At what pressure does the band gap of AlB3N4 (P-6m2) reach 2.29 eV, within 0.01 eV? Calculations with PBE+D3(BJ) in GPAW answer this question. Calculations can be run only at the settings 0, 0.5, 1 and 1.5 GPa.

The first run, at 0 GPa, gives 2.37 eV. With the first run at the edge of the range and its value too high, one side of the range is closed. The next run is at 1 GPa. Its value is 2.21 eV. A straight line through the last two runs reaches the target at about 0.50 GPa. The nearest available setting is 0.5 GPa, and it gives 2.29 eV. This value is close enough to the target of 2.29 eV. No further run is needed.